## Screening crystals that contain zinc for a target minimum direct gap

In this section, 15 crystals that contain zinc were searched for one with a minimum direct gap of 0.72 eV to within 0.07 eV. The runs were made one after another with optB88-vdW in VASP. All structures used here had first been relaxed with r2SCAN.

The values of the mean atomic mass, known in advance for each candidate, are collected below.

```
candidate,structure,mean atomic mass (u)
Zn2CdTe2Se,Cm,96
Zn4TeSe2S,P3m1,72
ZnSnP2,I-42d,62
Zn5PbS6,P3m1,61
ZnSiP2,I-42d,39
V2ZnO6,C2/m,29
MgZnCd2Te4,Cm,103
Zn2Cd3Te5,R3m,111
Zn2CdTe2S,Cm,88
Zn5PbSe6,P3m1,84
MgZn3O4,Cmmm,36
Mg2ZnSe2S,Cmc2_1,51
InGaZnO4,R3m,45
ZnCdTe2,Pmc2_1,108
Zn2GaAgTe4,I-42m,102
```

Among crystals that contain zinc, a higher mean atomic mass had mostly gone with a smaller minimum direct gap in earlier results. The choice of candidates followed this trend.

Starting with Mg2ZnSe2S, the calculation gave 2.46 eV. The value lay above the target. The next candidate therefore had a higher mean atomic mass: Zn2Cd3Te5, with 111 u, which gave 0.56 eV. By a linear estimate through the last two results, the target lay at a mean atomic mass of about 106 u. Of those not yet calculated, ZnCdTe2, at 108 u, came closest. It gave 0.74 eV. The crystal examined last was accordingly the one being looked for.